## Finding the share of Al replaced by Ga that gives Al2TeSe (single layer) the wanted lattice parameter a

We seek the share of Al replaced by Ga at which Al2TeSe (single layer) attains a lattice parameter a of 3.8906 Å to within 0.0009 Å, determining it through PBEsol calculations in GPAW. Calculations are available only at 0, 25, 50, 75 and 100 %, so the answer has to be drawn from these settings.

The opening run is made at 25 % and returns 3.8985 Å.

This value is too high, and since a single run cannot show which direction to take, a second run is made at 50 %, giving 3.9026 Å.

The last step went the wrong way, so the next run is made on the other side, at 0 %, giving 3.8908 Å.

This value is within the tolerance of the target, so no further runs were needed, and the search was complete after three runs.